Finding the strain along a shortest lattice vector under uniaxial stress that gives Ge2SeS (single layer) a chosen ionisation energy

At what strain along a shortest lattice vector under uniaxial stress does the ionisation energy of Ge2SeS (single layer) come to 4.696 eV, within 0.006 eV? I answered this with rev-vdW-DF2 calculations in Quantum ESPRESSO. All structures had first been relaxed with PBEsol, and these relaxed structures were then used for the calculations. It should be said that runs could only be carried out at 0, +1, +2 and +4 %, and no intermediate settings were considered.

The search began with a run at 0 %, giving 4.549 eV. The first run used the setting at one end of the available range, and the value it gave was too low. This meant that only the settings on one side of it were left to try, so the next run used +2 %, which gave 4.678 eV. The change was in the right direction but too small, so a run was made further along at +4 %, giving 4.694 eV. Since this is within the tolerance, the search stopped at this point, having taken three runs.